We determine the biaxial strain in the (001) plane for which the in-plane stress of Cs2PbCl6 (Fm-3m) comes to 0.348 GPa, within 0.050 GPa, by a sequence of calculations with PET-MAD-S 1.6+D3(BJ) in UPET 0.3.1. At settings other than -2.4, -1.2, +1.2 and +2.4 %, no runs could be done.

Starting at -2.4 %, one obtains -0.667 GPa. The current result is too low, and more stretching needs more tensile stress. This fixes the side on which the next setting is chosen. At -1.2 % the calculation gives -0.288 GPa. By a linear estimate based on the last two runs, the target lies at about +0.8 %. The next run is therefore at +1.2 %, with the result 0.175 GPa. A linear estimate from the last two results places the target near +2.1 %. The run is made at +2.4 %, the closest available setting, and yields 0.361 GPa. Since this value satisfies the tolerance, the search terminates after four runs.